The elastic constant C33 of crystals that contain magnesium: a search for a set value

Here we have 13 crystals that contain magnesium. We want one whose elastic constant C33 is 58.67 GPa, give or take 6.00 GPa. The runs use AM05 in SIESTA, one candidate at a time.

Earlier calculations give the mean nearest-neighbour distance of each candidate. The table below lists them.

```
candidate            mean nearest-neighbour distance (Å)
NaMgBi (P4/nmm)                                    3.090
MgHgS2 (R3m)                                       2.495
BaMg2Sb2 (P-3m1)                                   3.019
BaMg2Bi2 (P-3m1)                                   3.087
MgCd2Te3 (P6_3mc)                                  2.828
MgSn2As2 (R-3m)                                    2.793
MgSnN2 (R3m)                                       2.065
KMgScN2 (P-4m2)                                    2.303
NaMgSb (P4/nmm)                                    3.007
MgZr2As3Cl (P4/mmm)                                2.635
SrMg2N2 (P4mm)                                     2.167
Mg2Zn3Se5 (R3m)                                    2.499
CsMg4As2P (P4/mmm)                                 2.802
```

Earlier results for crystals that contain magnesium show a pattern. Those with a larger mean nearest-neighbour distance mostly have a lower elastic constant C33. We use this to choose the next candidate. The first candidate is MgSnN2. Its elastic constant C33 comes out as 215.18 GPa. The value is above the target. Next comes BaMg2Sb2, whose mean nearest-neighbour distance is larger at 3.019 Å. The result is 69.87 GPa. This lies above the target. So we move to a larger mean nearest-neighbour distance. BaMg2Bi2 has 3.087 Å and gives 61.11 GPa. The result is close enough to 58.67 GPa, and the search stops here.